Among 13 crystals that contain sulfur, we look for one whose mean nearest-neighbour distance equals 2.608 Å to within 0.020 Å. The mean nearest-neighbour distance is calculated with r2SCAN+D3(BJ) in VASP, one candidate after another. To steer the search we use the mean atomic mass, which is already known for every candidate, as shown in the table below.

| candidate | structure | mean atomic mass (u) |
|---|---|---|
| Bi4Se3SCl4 | Pm | 103.9 |
| TiS2 | P6_3mc | 37.3 |
| ZnC2S4 | P2_1/c | 31.1 |
| Bi4Te3SeS2 | Cm | 136.2 |
| In2SeS | Cm | 85.2 |
| Bi2S2O | P4/nmm | 99.6 |
| BiSI | Pnma | 122.6 |
| In2SeS | P-3m1 | 85.2 |
| GaAgSeS | P-6m2 | 72.2 |
| Mo4TeSe4S3 | Cm | 77.0 |
| Hf4PtSe8S2 | P3m1 | 107.0 |
| Ga4Te2SeS | Cm | 80.6 |
| TaInSe2S2 | Pm | 86.3 |

Our choice is guided by earlier results for crystals that contain sulfur, in which a higher mean atomic mass mostly went along with a larger mean nearest-neighbour distance. The first candidate is Ga4Te2SeS, and the calculation gives a mean nearest-neighbour distance of 2.472 Å. Since the value is too low, the search turns to a higher mean atomic mass, choosing Bi2S2O (99.6 u). It gives 2.498 Å. To raise the result, a candidate with a higher mean atomic mass is selected: Hf4PtSe8S2 (107.0 u), giving 2.606 Å. With this result inside the tolerance, we have found the crystal we were looking for.